**Searching crystals that contain gallium for a target formation energy**

In this example we had 13 crystals that contain gallium and wanted to find one with a formation energy of -0.12 eV/atom, within 0.03 eV/atom. We calculated the formation energy with PET-OMat-S+D3(BJ) in UPET 0.3.1, one candidate at a time. Earlier calculations had given us the volume per atom for each candidate. The table below lists them.

```
candidate,volume per atom (Å³)
YGaN2 (I4_1/amd),12.34
Al2GaSb2P (P3m1),25.83
GaTlSeS (P-6m2),25.93
Ga3InN4 (P-4m2),12.49
Sc6AlGa2InN10 (Amm2),10.87
AlGa2As3 (Cm),22.89
AlGaCu2Te4 (I-4),26.86
GaIn5N6 (P3m1),15.05
Ga4SbAs3 (P6_3mc),24.35
GaIn3Se4 (Cm),28.10
Li3GaN2 (I4_1/amd),10.94
Sc2Al2GaSb5 (Cm),31.12
AlGa4AsP4 (Cm),20.68
```

From earlier results we knew that, for crystals that contain gallium, the formation energy mostly rose with the volume per atom. So when we needed a higher formation energy, we looked at candidates with a larger volume per atom.

1. We began with Ga3InN4 and obtained a formation energy of -0.44 eV/atom.
2. Too low. We moved to a crystal with a larger volume per atom and chose AlGa4AsP4, at 20.68 Å³. Its result was -0.41 eV/atom.
3. This was too low, so next we chose a crystal with a larger volume per atom: AlGaCu2Te4, whose volume per atom is 26.86 Å³. It gave -0.23 eV/atom.
4. Using a linear estimate from the last two results, we expected the target at a volume per atom of about 30.64 Å³. Among the remaining candidates, Sc2Al2GaSb5 was nearest, at 31.12 Å³. It gave -0.14 eV/atom.

Its result fell within the tolerance of the target, and we ended the search after four runs.